Selecting from crystals of space group P4/mmm by Young's modulus

One candidate at a time, the Young's modulus of 14 crystals of space group P4/mmm is calculated with PET-MAD-S 1.6 in UPET 0.3.1 until one lies within 10.0 GPa of 181.5 GPa.

Each candidate's volume per atom, known from earlier calculations, appears in the following table.

\begin{tabular}{lr}
\hline
candidate & volume per atom (Å³) \\
\hline
GaInSe2 & 23.043 \\
TiVCN & 9.321 \\
Ba2TaInO6 & 14.417 \\
MgCdO2 & 11.548 \\
ScAlN2 & 9.955 \\
BaAl4Si3 & 21.396 \\
Na2HF & 12.579 \\
Al2CuIr & 13.236 \\
NbCu2Ir & 14.080 \\
Ti2RuMo & 15.210 \\
Mg4SiGe & 21.295 \\
K2CaZnF6 & 15.258 \\
TiIr2W & 14.983 \\
TaNbB2 & 12.290 \\
\hline
\end{tabular}

The choice draws on earlier results for crystals of space group P4/mmm: those with a larger volume per atom mostly show a lower Young's modulus.

1. For Al2CuIr, the first candidate, the Young's modulus comes out as 212.0 GPa.
2. The value lies above the target, so the search turns to a larger volume per atom and takes Ba2TaInO6, at 14.417 Å³. This gives 217.3 GPa.
3. With Ba2TaInO6, the result moves away from the target, so the volume per atom cannot be all that matters. The search proceeds. With the result too high, K2CaZnF6 is chosen for its larger volume per atom of 15.258 Å³. It yields 74.0 GPa.
4. The last two results, joined by a straight line, point to a volume per atom near 14.627 Å³. Next is TiIr2W, whose volume per atom of 14.983 Å³ is closest, and it gives 245.4 GPa.
5. Since the result is above the target, the next candidate has a larger volume per atom. The choice is Ti2RuMo (15.210 Å³), which gives 175.1 GPa.

This crystal is the one the search was looking for, found after five runs.